# The biaxial strain in the (0001) plane at which Si6Ge (R3m) reaches a target density

Which biaxial strain in the (0001) plane gives Si6Ge (R3m) a density of 2.76 g/cm³, within 0.01 g/cm³? We address this with PBEsol calculations in VASP. Calculations are available only at -1, 0, +1 and +2 %.

The initial setting is 0 %. It yields 2.80 g/cm³. The current result is too high. It is known that stretching a crystal usually lowers its density. This points to +1 %, which yields 2.76 g/cm³. This agrees with the target within the tolerance, and the search ends.